Goal: among 10 crystals that contain hafnium, one with a band gap of 2.62 eV, within 0.10 eV. Candidates run one by one with LDA in GPAW 26.7.0. Relaxation of the structures was done earlier, with r2SCAN. Each candidate with its known mean atomic mass:

```json
[
  {"candidate": "Hf2Ti3N5", "structure": "C2/m", "mean atomic mass (u)": 57.06},
  {"candidate": "HfZn2SnO6", "structure": "R3", "mean atomic mass (u)": 52.40},
  {"candidate": "ZrHfMo2Si2", "structure": "Pmc2_1", "mean atomic mass (u)": 86.30},
  {"candidate": "HfTaC2", "structure": "R-3m", "mean atomic mass (u)": 95.87},
  {"candidate": "Zr2HfTa5Si4", "structure": "Cmm2", "mean atomic mass (u)": 114.84},
  {"candidate": "KBaHfNbO6", "structure": "F-43m", "mean atomic mass (u)": 54.38},
  {"candidate": "Mg2HfGeO6", "structure": "Cc", "mean atomic mass (u)": 39.57},
  {"candidate": "HfRhSi", "structure": "P-62m", "mean atomic mass (u)": 103.16},
  {"candidate": "Ba2ZrHfO6", "structure": "P4/mmm", "mean atomic mass (u)": 64.04},
  {"candidate": "MgHfN2", "structure": "I4_1/amd", "mean atomic mass (u)": 57.70}
]
```

Earlier results for crystals that contain hafnium show that those with a higher mean atomic mass mostly have a smaller band gap. This guides the choice.

ZrHfMo2Si2 first: 0.00 eV. The value lies below the target, and a candidate with a lower mean atomic mass is taken: Mg2HfGeO6 (39.57 u), which gives 3.14 eV. By a straight line through the last two points, the target lies near 47.31 u in mean atomic mass. HfZn2SnO6 (52.40 u) is nearest and gives 2.66 eV. This is the crystal sought, found after three runs.